The aim here is to find the pressure at which BN (wurtzite) has a mean nearest-neighbour distance of 1.5522 Å, to within 0.0006 Å, using PBEsol in Quantum ESPRESSO. We can run calculations at 0, 3, 6 and 9 GPa, and at no other settings.

At 0 GPa, the starting point, the result is 1.5598 Å. It is well established that pressure usually brings the atoms closer together. With the current value too high, the sensible next choice is 3 GPa, and it yields 1.5559 Å. A linear estimate through the two most recent results points to about 5.8 GPa. At 6 GPa, the nearest setting available, we get 1.5521 Å. This is close enough to the target of 1.5522 Å, within the tolerance, and the search ends after three runs.

The runs discussed so far are gathered below, listed in the sequence in which they were done.

```json
[
  {"pressure (GPa)": 0, "mean nearest-neighbour distance (Å)": 1.5598},
  {"pressure (GPa)": 3, "mean nearest-neighbour distance (Å)": 1.5559},
  {"pressure (GPa)": 6, "mean nearest-neighbour distance (Å)": 1.5521}
]
```